Which of 12 crystals of space group R32 has a minimum direct gap of 0.56 eV, within 0.10 eV? The minimum direct gap is calculated for one candidate at a time with PBE in CP2K.

The candidates and their known mean atomic masses are listed here.

```
candidate,mean atomic mass (u)
BaSc2HfO6,50.17
CeGa2PbO6,58.28
LaSc2BiO6,53.38
LaYSc2O6,41.37
CeIn2PbO6,67.30
BaSc2ZrO6,41.45
BaTiAl2O6,33.52
Lu2YScO6,57.98
NaLiTa2O6,48.78
BaSc2TiO6,37.11
CeSc2PbO6,53.32
KLiTa2O6,50.39
```

The choice is guided by earlier results for crystals of space group R32, in which a higher mean atomic mass is mostly accompanied by a smaller minimum direct gap. KLiTa2O6 is taken first. Its minimum direct gap is 2.49 eV. The value lies above the target, so CeIn2PbO6, whose mean atomic mass of 67.30 u is higher, is calculated next, giving 0.42 eV. The value lies below the target, so CeGa2PbO6, whose mean atomic mass of 58.28 u is lower, is calculated next, giving 0.47 eV. As the value meets the target of 0.56 eV within the tolerance, the search ends with this crystal.